Calculations with PET-OMat-S in UPET 0.3.1 are used to determine the strain along [010] under uniaxial stress at which the uniaxial stress of CuAg5Sn2 (Pm) equals -1.1 GPa, within 0.1 GPa. It is assumed that runs are possible at -2, -1, +1 and +2 % and at no other settings.

The search is begun at -1 %, where -0.5 GPa is found.

The next setting is fixed by the observation that more stretching needs more tensile stress. As the present value is too high, the run is made at -2 %. It gives -1.0 GPa. The result agrees with the target within the tolerance, so the search is stopped after two runs.